For RhSn (P2_13), which pressure gives a density of 10.52 g/cm³, within 0.02 g/cm³? We answer this with calculations in VASP, using BEEF-vdW. Only the settings 0, 1.5, 3 and 4.5 GPa are available for calculation.

The first run, at 0 GPa, gives 10.30 g/cm³. The value so far is too low. Since pressure raises the density, the next setting to try is 1.5 GPa, which gives 10.41 g/cm³. From the last two runs, a linear estimate places the target near 3.0 GPa. The run at 3 GPa, the nearest available, yields 10.52 g/cm³. The result falls within the tolerance, so no further runs are needed. In all, three runs were made.